Goal: find the strain along [001] under uniaxial stress at which the volume per atom of Ni4SiGe3 (Pmn2_1) equals 12.44 Å³ to within 0.01 Å³. Method: LDA calculations in CP2K. For this question, the set of allowed settings is fixed: -3, -1.5, 0, +1.5 and +3 %.

The first run, at −1.5 %, gives 12.30 Å³.
At this point the result is too low. It is known that stretching a crystal usually gives it more volume. Applying this, the next setting is 0 %, and the run gives 12.37 Å³.
A straight line through the last two runs reaches the target at about +1.5 %. The nearest available setting is +1.5 %, and it gives 12.44 Å³.
This is within the tolerance, so the search ends.